### Tuning the mean nearest-neighbour distance of MgRh2O4 (spinel) by biaxial strain in the (111) plane

I searched for the biaxial strain in the (111) plane that gave MgRh2O4 (spinel) a mean nearest-neighbour distance of 2.0527 Å within 0.0010 Å, calculating each setting with MACE-MPA-0 in MACE. The set of settings open to calculation was -1, 0, +1 and +2 %, and nothing else.

Starting at 0 %, I got 2.0434 Å. The result so far was too low, and stretching a crystal usually moves its atoms apart. That pointed to +1 % as the next setting, which gave 2.0499 Å. Still not far enough, though the direction was right, so I continued to +2 %. That gave 2.0571 Å. In the end there was no suitable setting. The target of 2.0527 Å fell between the results of +1 % and +2 %, adjacent settings whose values both lay outside the tolerance. The nearer one was +1 %, with 2.0499 Å, and a linear estimate placed the target near +1.4 %.